### Locating the biaxial strain in the (0001) plane at which SnS2 (CdI2 type) reached the desired volume per atom

In this section, the biaxial strain in the (0001) plane was sought at which the volume per atom of SnS2 (CdI2 type) reached 22.303 Å³ to within 0.020 Å³. The runs were made with PBE+D3(BJ) in Quantum ESPRESSO. Only the settings -1, -0.5, 0, +0.5 and +1 % were open to calculation.

The first run, at 0 %, gave 22.561 Å³. The current result was too high. As stretching a crystal usually gives it more volume, the setting was moved to -0.5 %, where the value came out at 22.436 Å³.

A straight line through the last two runs reached the target at about -1.03 %. The nearest available setting was -1 %, which gave 22.305 Å³. With this value inside the tolerance, the search was complete after three runs.